Find, with r2SCAN+D3(BJ) in the unnamed code, the biaxial strain in the (0001) plane that gives W2MoS6 (P3m1) a volume per atom of 17.879 Å³ within 0.080 Å³. Only the settings -3, -1.5, 0, +1.5 and +3 % are available for runs.

The run at +3 % comes out at 18.733 Å³. Value too high. Since stretching a crystal usually gives it more volume, next: +1.5 %, giving 18.331 Å³. A straight line through the last two runs reaches the target near -0.2 %. The nearest available setting, 0 %, gives 17.930 Å³. The result is close enough to 17.879 Å³, so the search is complete after three runs.